Among 11 crystals of space group R3m, we are looking for a mean nearest-neighbour distance of 2.4723 Å, within 0.0200 Å, calculating one candidate after another with SevenNet-l3i5 in SevenNet.

The table gives the known mean atomic mass of each candidate.

```json
[
  {"candidate": "VCu3SeS3", "mean atomic mass (u)": 52},
  {"candidate": "Cd2PCl", "mean atomic mass (u)": 73},
  {"candidate": "In2Pd3PCl", "mean atomic mass (u)": 88},
  {"candidate": "ZnAlGaO4", "mean atomic mass (u)": 32},
  {"candidate": "AlW3MoS8", "mean atomic mass (u)": 72},
  {"candidate": "AlInBi2", "mean atomic mass (u)": 140},
  {"candidate": "Ge3Sn", "mean atomic mass (u)": 84},
  {"candidate": "RbS3Cl", "mean atomic mass (u)": 43},
  {"candidate": "Ti3Co8Mo", "mean atomic mass (u)": 59},
  {"candidate": "HfTi3VN5", "mean atomic mass (u)": 44},
  {"candidate": "GdY2Fe9", "mean atomic mass (u)": 70}
]
```

Among crystals of space group R3m, a higher mean atomic mass has mostly gone with a larger mean nearest-neighbour distance in earlier results, so that is our guide here.

Starting with AlW3MoS8, we get a mean nearest-neighbour distance of 2.3383 Å.

To bring the value up to the target, we chose a crystal with a higher mean atomic mass, namely In2Pd3PCl at 88 u. The result is 2.4668 Å.

With that, we have found the crystal we wanted, and no further candidates need checking.